We calculate the lattice parameter a of PdPt5SiGe2 (Amm2) with r2SCAN in VASP 6.6.1 at several values of the pressure until it equals 3.592 Å within 0.004 Å. Runs can be made at 0, 3, 6 and 9 GPa only.

The first run, at 0 GPa, gives 3.624 Å. Because pressure usually shortens the lattice parameters, a value that is too high calls for 6 GPa. Result: 3.567 Å. The last two runs, joined by a straight line, point to about 3.4 GPa. At 3 GPa, the closest available, the result is 3.594 Å. The target of 3.592 Å is met within the tolerance, and the search stops here.